Among 10 crystals that contain lanthanum, a crystal is sought whose band gap equals 5.34 eV, within 0.20 eV. Each candidate is calculated in turn with PBEsol0 in VASP 6.6.1. The geometries come from an earlier relaxation with PBEsol.

For all candidates, the mean atomic mass is known already, as listed here.

```
candidate,mean atomic mass (u)
La4ZrHf2O12 (R-3),62.9
La2Pt2BiSb (P-4m2),166.5
BaLaBiI8 (C2),136.4
La3ReO8 (Cmcm),60.9
La3AgAu2O6 (C2/m),84.5
La4Pt4BiSb3 (P-43m),159.2
NaLa3Au2O6 (C2/m),77.5
Ba2LaNbO6 (C2/m),60.2
LaAlO3 (R-3c),42.8
LaIn2BiO6 (P-3m1),67.4
```

Guided by earlier results for crystals that contain lanthanum, in which a higher mean atomic mass mostly came with a smaller band gap, the search picks its candidates accordingly. For the first candidate, La2Pt2BiSb, the band gap comes out as 1.13 eV. Too low a result leads to LaIn2BiO6, a candidate with a lower mean atomic mass (67.4 u). The calculation gives 3.20 eV. Because the last result is too low, LaAlO3 is chosen next for its lower mean atomic mass, 42.8 u. It yields 6.21 eV. A linear estimate puts the target at a mean atomic mass of about 49.9 u. Of the remaining crystals, Ba2LaNbO6 is nearest, at 60.2 u, and it yields 5.29 eV. That crystal meets the target of 5.34 eV, and the search stops here.